The target is a density of 5.6 g/cm³, with a tolerance of 0.1 g/cm³. There are 12 crystals of space group R-3m to choose from. Each density comes from an r2SCAN calculation in VASP. The mean atomic mass is already known for each candidate. It is listed below.

```
candidate,mean atomic mass (u)
Ca3P2O8,24
Sc3AlCu2O8,30
TiAl,37
MgZn3O4,36
ScAl2GeNO,34
ScAuS2,77
Ga6O,62
CoMoSi4,45
Pd3Pb2Se2,127
RbBiF4,62
K4ZnAs2,53
TlAsS2,86
```

Candidates are chosen with one trend in mind. In earlier results for crystals of space group R-3m, those with a higher mean atomic mass mostly show a higher density. Candidate one is Ga6O. Its calculated density is 5.0 g/cm³. The value falls short of the target. The search moves to a higher mean atomic mass. ScAuS2 has 77 u and gives 5.6 g/cm³. This matches the target of 5.6 g/cm³ within the tolerance. The search ends with this crystal.